At which biaxial strain in the (001) plane does the strain normal to the plane of Ta2VC3 (Immm) come to 1.9 %, within 0.2 %? This is determined by calculations with MACE-MPA-0 in MACE. Only -2.4, -1.2, +1.2 and +2.4 % are available as settings for the runs.

Run 1 at +2.4 %: -1.7 %.

The result so far is too low, and a crystal that is stretched in a plane usually gets thinner across it. On that basis the search continues with -1.2 %, which returns 1.0 %.

The last two runs, joined by a straight line, point to roughly -2.4 %. Run at -2.4 %: 2.0 %.

The search ends here, since the result is close enough to the target. Total: three runs.

Below is the complete list of runs, in the order in which they were performed.

```json
[
  {"strain (%)": 2.4, "normal strain (%)": -1.7},
  {"strain (%)": -1.2, "normal strain (%)": 1.0},
  {"strain (%)": -2.4, "normal strain (%)": 2.0}
]
```